# Finding the pressure at which Rb2CdPbCl6 (P4/mmm) reaches a set minimum direct gap

The aim is to find the pressure at which Rb2CdPbCl6 (P4/mmm) has a minimum direct gap of 1.933 eV, to within 0.030 eV. The runs use PBEsol in VASP 6.6.1. The settings available for the runs are 0, 1.5, 3 and 4.5 GPa, and no others.

The first run, at 0 GPa, gives 2.318 eV.

The value from the first run, made at the extreme setting, is too high. With only one direction left, we take 1.5 GPa next. The result is 2.120 eV.

From the last two runs, a linear estimate points to 2.9 GPa. Rounding to the nearest available setting, we run at 3 GPa and obtain 1.939 eV.

That is within the tolerance, and the search ends after three runs.

Below is the full list of runs, kept in the order in which they were done.

| pressure (GPa) | minimum direct gap (eV) |
|---|---|
| 0 | 2.318 |
| 1.5 | 2.120 |
| 3 | 1.939 |